To find where the Young's modulus of Al4GaSb5 (Imm2) comes to 66.03 GPa, within 0.70 GPa, we vary the share of Al replaced by In and calculate each setting with PET-OMAD-S in UPET. Each candidate setting must come from this list: 25, 50, 75 and 100 %.

Starting at 75 %, we get 58.50 GPa.

The value falls short, but a single point gives no direction. A second run at 100 % yields 52.54 GPa.

Fitting a straight line to the last two runs, we expect the target at about 43 %. The run at 50 %, the nearest setting, returns 59.56 GPa.

A linear estimate from the last two results points to about 4 %. We run the closest setting, 25 %, and get 65.85 GPa.

This result lies close enough to the target of 66.03 GPa, and the search ends after four runs.

The following table collects each calculation from the text, in the sequence in which it ran.

| share replaced (%) | Young's modulus (GPa) |
|---|---|
| 75 | 58.50 |
| 100 | 52.54 |
| 50 | 59.56 |
| 25 | 65.85 |